Tuning the density of LuNbSiGeO8 (I-4m2) by pressure

To establish the pressure at which the density of LuNbSiGeO8 (I-4m2) equaled 5.982 g/cm³ to within 0.010 g/cm³, a series of PBE calculations was run in VASP. Only the settings 0, 2, 4 and 8 GPa were available for the calculations.

The starting point was 0 GPa, with a result of 5.926 g/cm³.

The result was too low, so the next setting was taken on the side indicated by the relation that pressure raises the density. 4 GPa was then calculated, giving 6.047 g/cm³.

A linear estimate based on the last two runs gave about 1.9 GPa, and the next calculation was made at the nearest setting, 2 GPa. It gave 5.987 g/cm³.

The result was accordingly accepted as matching the target of 5.982 g/cm³, and the search was stopped.